## Finding the biaxial strain in the (001) plane at which MgO (rock salt) reaches a target minimum direct gap

Goal: find the biaxial strain in the (001) plane that gives MgO (rock salt) a minimum direct gap of 4.917 eV, to within 0.009 eV. Method: PBE+D3(BJ) in VASP. The setting is limited to a fixed set. It can take -1.5, -1, -0.5 and 0 %, and nothing in between.

Starting at 0 % gives 4.801 eV. As the first run was made at an end of the range and fell short, there is just one direction left to explore. Trying −0.5 % gives 4.860 eV. Draw a straight line through the last two points. It hits the target near −0.98 %. The next run is at −1 % and gives 4.919 eV. The tolerance is met, and no further run is needed.

For reference, the full list of runs follows. They are in the order they were done.

```
strain (%)  minimum direct gap (eV)
0                             4.801
−0.5                          4.860
−1                            4.919
```